## Finding the number of layers that gives HfS2 (CdI2 type) the wanted effective hole mass

At which number of layers does the effective hole mass of HfS2 (CdI2 type) reach 3.866 mₑ, within 0.200 mₑ? I ran LDA calculations in SIESTA to find out. The geometries used here were relaxed with PBE+D3(BJ) first. For this check, the available settings are 1, 2, 3 and 5 layers, so the answer has to come from one of those.

The first calculation, at 3 layers, gives 0.243 mₑ.

Below target. To see which way to go, the next run is at 2 layers, with 0.240 mₑ.

The result got worse, so the next run is on the other side, at 5 layers, with 3.869 mₑ.

Good enough. The search ends here, after three runs in total.